### Selecting crystals that contain aluminium by formation energy

For 13 crystals that contain aluminium, the question is which one has a formation energy of -2.86 eV/atom within 0.10 eV/atom. Runs use MACE-MPA-0 with MACE, one crystal at a time.

For each candidate, the volume per atom is known from earlier calculations:

```
candidate           volume per atom (Å³)
Ti4Al3Si5 (Cm)                     14.79
LaScAl2O6 (P4/mmm)                 10.37
AlGa4In3As8 (R3m)                  25.96
Al2PCl (Pmn2_1)                    27.28
LaAl2BiO6 (I-42m)                  11.18
La4Al3GaO12 (R-3)                  11.41
LaLuScAlO6 (R3)                    12.94
ScAlN2 (P-6m2)                     11.72
AlGaInSb2As (C2)                   29.62
YScAlN3 (P2/m)                     11.61
MgAl4 (I4/mmm)                     17.55
Y3Al3Ni2Pd (P-6)                   19.14
AlGa2P3 (C222_1)                   20.85
```

Within crystals that contain aluminium, earlier data link a larger volume per atom with a higher formation energy in most cases. This guides the choice, and the rule is not applied beyond crystals that contain aluminium.

A first calculation for Y3Al3Ni2Pd yields -0.70 eV/atom. Above target, so a smaller volume per atom is needed. LaScAl2O6, at 10.37 Å³, gives -3.23 eV/atom. A linear estimate through the last two points gives a volume per atom of about 11.65 Å³, so YScAlN3, at 11.61 Å³, is next. It yields -1.49 eV/atom. A straight line through the last two results puts the target at a volume per atom of about 10.63 Å³. LaAl2BiO6 comes nearest among those left (11.18 Å³) and gives -2.83 eV/atom. This matches the target of -2.86 eV/atom within the tolerance, so the crystal is the one looked for.